Finding the share of In replaced by Ga that gives AlIn3O6 (R3) the wanted density

Goal: find the share of In replaced by Ga at which the density of AlIn3O6 (R3) reaches 6.29 g/cm³, within 0.06 g/cm³. Calculations with PBEsol in VASP answer this. Runs are possible only at 0, 33.3, 66.7 and 100 %.

Starting at 100 %: 5.85 g/cm³. Result too low at the extreme setting used first. Only one side is left to try, starting with 66.7 %: 6.17 g/cm³. The step helped but fell short. Continuing to 33.3 % gives 6.45 g/cm³. No setting meets the target of 6.29 g/cm³. The results of 33.3 % and 66.7 %, neighbouring settings, lie on either side of it, but neither is within the tolerance. Closest is 66.7 %, with 6.17 g/cm³. A straight line between the two results reaches 6.29 g/cm³ at about 52 %.